Using UPET 0.3.1 at the PET-MAD-S 1.6 level, we searched for the biaxial strain in the (100) plane giving AuSn4 (Ccce) a volume per atom of 24.7 Å³, within 0.1 Å³. Calculations can only be run at the following settings: -3.6, -2.4, -1.2 and 0 %.

At 0 % the result is 25.6 Å³. At this stage the value is too high. Given that stretching a crystal usually gives it more volume, the next setting is -2.4 %, at 25.0 Å³. Linearly, the target should lie near -3.6 %. The closest setting available is -3.6 %, and it gives 24.7 Å³. That is within the tolerance of the target, so the search stops here.